Calculations with r2SCAN, carried out in VASP 6.6.1, are used to find the biaxial strain in the (11-20) plane at which Zr2CS (P6_3/mmc) has a volume per atom of 15.547 Å³, to within 0.040 Å³. At settings other than -1.2, 0, +1.2 and +2.4 %, no runs could be done.

The first run, at +1.2 %, gives 15.785 Å³. It is known that stretching a crystal usually gives it more volume. With the current value too high, the search therefore moves to -1.2 %, where the result is 15.273 Å³.

By a linear estimate based on the last two runs, the target lies at about +0.1 %. The next run is therefore at 0 %, with the result 15.521 Å³. This lies within the tolerance, and the search ends after three runs.